**Matching a wanted band gap within crystals that contain indium**

We search 10 crystals that contain indium for a band gap of 0.73 eV, allowing 0.07 eV. The band gap of each candidate is computed separately with MS2 in GPAW 26.7.0. Structures used here come from earlier relaxations with r2SCAN.

We start from the mean atomic mass of each candidate, already available and shown below.

```
candidate      structure  mean atomic mass (u)
AlInAsP              R3m                    62
InAs           rock salt                    95
InCuAu      half-Heusler                   125
InN            rock salt                    64
Ga2InSbAs2          Imm2                    88
LiInSe2         I4_1/amd                    70
CaIn3         Cu3Au type                    96
ScInO3               R32                    42
InCuW2O8            C2/c                    56
ScInN2                Cm                    47
```

Among crystals that contain indium, a higher mean atomic mass has mostly gone with a smaller band gap in earlier results, and the search uses this as a guide.

First, InAs: the result is 0.00 eV. To raise the value, the next candidate has a lower mean atomic mass. This is LiInSe2 at 70 u, giving 0.71 eV. With this, the crystal that was looked for is found.